Finding the right estimated Vickers hardness among crystals of two elements

Here the search runs over 15 crystals of two elements: the aim is an estimated Vickers hardness of 2.73 GPa, within 0.20 GPa, and each candidate is calculated on its own with SevenNet-l3i5 in SevenNet.

For each candidate, the mean nearest-neighbour distance has already been calculated. Those values are as follows.

```
candidate,mean nearest-neighbour distance (Å)
Si3Sn7 (R3m),2.67
SiSn (wurtzite),2.63
SiGe (wurtzite),2.42
SiGe (Pmm2),2.40
SiGe (P3m1),2.42
Si7Sn (Pmm2),2.40
GaSb (zinc blende),2.67
InSb (zinc blende),2.88
SiGe (Imm2),2.41
AlSb (zinc blende),2.70
Ge7Sn3 (Imm2),2.55
InSb (wurtzite),2.87
InN (wurtzite),2.19
InP (zinc blende),2.58
Si9Sn (I-4m2),2.40
```

Among crystals of two elements, a larger mean nearest-neighbour distance has usually gone together with a lower estimated Vickers hardness. That pattern steers the search.

The search opens with SiGe (Imm2), and the result is 5.83 GPa.

Too high, so we turn to a larger mean nearest-neighbour distance, choosing AlSb (2.70 Å), which gives 2.46 GPa.

Since the value is below the target, a crystal with a smaller mean nearest-neighbour distance comes next. GaSb, whose mean nearest-neighbour distance is 2.67 Å, yields 2.56 GPa.

That settles it: this is the crystal that meets the target of 2.73 GPa.